Using PBEsol in VASP, I calculate the density of 13 crystals of space group Immm one by one until one comes to 6.57 g/cm³, within 0.30 g/cm³. The following table gives the known mean atomic mass of every candidate.

```
candidate    mean atomic mass (u)
Hf3CN2                         96
Mg6SiGe2                       35
WMo2Si6                        60
Cd3Se2S                        88
NbPS                           52
Al2InFe3Co6                    57
Na2TiO3                        24
Ca2FeO3                        31
Hf2Nb2WN5                      80
Zr4TiN5                        48
YGa2N3                         45
Al8RuOs3                       74
HgPb2Te3                      166
```

For crystals of space group Immm, a higher mean atomic mass has mostly gone with a higher density in earlier results, and this guides my choice.

For Hf2Nb2WN5, the first candidate, I get a density of 12.36 g/cm³. I need a lower value, so I go to a crystal with a lower mean atomic mass. For Na2TiO3, with 24 u, I get 3.71 g/cm³. From a linear estimate through the last two results, I expect the target near a mean atomic mass of 43 u. The closest remaining candidate is YGa2N3, at 45 u. It yields 6.68 g/cm³. With this result I have found the crystal I was looking for.